Aim: find the biaxial strain in the (0001) plane at which AlBN2 (P3m1) has an in-plane stress of 10.35 GPa (tolerance 1.00 GPa). Method: PET-MAD-S 1.6, run in UPET 0.3.1. Only -2, -1, +1 and +2 % can be run, and nothing else is available.

Began at -1 % and got -6.18 GPa. The result is too low, and more stretching needs more tensile stress. Moved to +2 % accordingly, which gives 10.60 GPa. This is close enough to 10.35 GPa, so the search ends here, after two runs. Interpolated between runs: 10.35 GPa exactly at roughly +1.96 %.